Using revTPSS in VASP, we will calculate the minimum direct gap of 8 crystals of space group R-3c one by one until we find one at 4.552 eV, allowing a deviation of 0.100 eV. These calculations start from structures that had already been relaxed with r2SCAN.

To guide the choice, the table below gives the known mean atomic mass for every candidate.

```
candidate  mean atomic mass (u)
NiCO3                     23.74
InCl3                     55.29
In2O3                     55.53
Al2O3                     20.39
Sc2Se3                    65.37
InBr3                     88.63
CdCO3                     34.48
Rb6Br4O                   77.13
```

Since earlier results for crystals of space group R-3c show that a higher mean atomic mass mostly comes with a smaller minimum direct gap, the mean atomic mass gives us a hint about where to look.

The first candidate is Sc2Se3, and its minimum direct gap comes out as 1.326 eV. That falls short, so the next candidate is NiCO3, with a lower mean atomic mass of 23.74 u. Its result is 2.186 eV. Because the result is too low, we choose Al2O3, whose mean atomic mass of 20.39 u is lower. Its result is 6.327 eV. After three runs, it is time to take stock. The rule behind the search, together with the results we have, places the wanted mean atomic mass between 20.39 u and 23.74 u. No candidate that is still untried lies in that range. Of everything computed, Al2O3 came nearest, at 6.327 eV.